Selecting among crystals that contain praseodymium by volume per atom

This search covered 12 crystals that contain praseodymium and sought a volume per atom of 28.2 Å³, within 0.7 Å³. Each candidate was calculated individually with PBE using VASP 6.6.1. For all candidates, the mean atomic mass was available beforehand and is listed below.

```
candidate                  mean atomic mass (u)
PrBiC (P4/mmm)                            120.6
Pr3B (Fm-3m)                              108.4
Pr2B (Cmmm)                                97.5
PrW2I2 (P4/nmm)                           152.5
PrCuAs2 (P-3m1)                            88.6
Pr2B (Pnnm)                                97.5
PrScO3 (Pnma)                              46.8
PrBe3Si (I4mm)                             39.2
PrYSe3 (cubic perovskite)                  93.3
LiPr3N2 (P-62m)                            76.3
PrScO (R-3m)                               67.3
Pr4Hg (P6/mmm)                            152.8
```

Earlier results for crystals that contain praseodymium showed that those with a higher mean atomic mass mostly had a larger volume per atom. This trend guided the choice of candidates. The first candidate was PrScO, with a calculated volume per atom of 24.4 Å³. The result fell short of the target, so a candidate with a higher mean atomic mass was calculated next. For LiPr3N2, with 76.3 u, the result was 22.7 Å³. With LiPr3N2, the result moved in the wrong direction, which indicated that the mean atomic mass was not all that counted. Further candidates were calculated. As the result was too low, Pr2B (Cmmm) followed, with a higher mean atomic mass of 97.5 u. It gave 25.2 Å³. The last two results, joined by a straight line, pointed to a mean atomic mass of about 122.9 u. Among those left, PrBiC was closest at 120.6 u, and it gave 28.4 Å³. This crystal was therefore identified as the one sought, and the search ended after four runs.